The question is at which biaxial strain in the (001) plane the minimum direct gap of Al3InAs3N (Cm) reaches 0.858 eV, within 0.004 eV. Calculations with r2SCAN in VASP 6.6.1 answer it. The geometries come from a prior relaxation with PBEsol. Only the settings 0, +1, +2 and +3 % are available for runs.

The first run is made at 0 %. It gives 0.940 eV.

The first run used a setting at one end of the range. Its result was too high. Only settings on one side now remain. The next run uses +2 %. It gives 0.884 eV.

A linear estimate from the last two runs gives about +2.9 %. The closest setting available is +3 %. The run there gives 0.859 eV.

This matches the target of 0.858 eV closely enough. The search ends.